The question here is at which pressure the effective hole mass of Ga4Cl7 (R-3m) comes within 0.04 mₑ of 2.54 mₑ. I answered it with rev-vdW-DF2 calculations in CP2K. I had relaxed the crystal structures with r2SCAN before these calculations. Calculations are possible at 0, 2, 4 and 6 GPa only, and at no other setting.

My first run was at 4 GPa, and the result is 2.03 mₑ. This is below the target. To learn which way to go, I made a second run at 6 GPa and obtained 1.78 mₑ.

A straight line through the last two runs reaches the target at about −0.1 GPa. The nearest setting available is 0 GPa, which gives 2.56 mₑ. This is within the tolerance, so I ended the search here.